## Searching crystals that contain molybdenum for a given Fermi velocity

Which of 11 crystals that contain molybdenum has a Fermi velocity of 2.88 ×10⁵ m/s, to within 0.20 ×10⁵ m/s? The Fermi velocity is calculated with TPSS in Quantum ESPRESSO, one candidate at a time. Geometries come from an earlier relaxation with r2SCAN.

Each candidate's mean atomic mass is known beforehand. The values are as follows.

```
candidate,structure,mean atomic mass (u)
TiRu2Mo,P4/mmm,86.49
NbMo,CsCl type,94.43
ZrMoCN,P3m1,53.30
HfMoCN,P3m1,75.11
WMo,CsCl type,139.90
NbMo,Cmmm,94.43
NbMo,R-3m,94.43
TaMo3,Cu3Au type,117.20
TiMoCN,P3m1,42.46
WMo,R-3m,139.90
MoP,NiAs type,63.46
```

Earlier results suggest a rule for crystals that contain molybdenum. Those with a higher mean atomic mass mostly show a higher Fermi velocity, and the next candidate is picked accordingly.

Starting with TiMoCN, the result is 2.58 ×10⁵ m/s. Since the value is too low, ZrMoCN is chosen for its higher mean atomic mass of 53.30 u. Its result is 2.85 ×10⁵ m/s. Having found the crystal that meets the target, the search stops after two runs.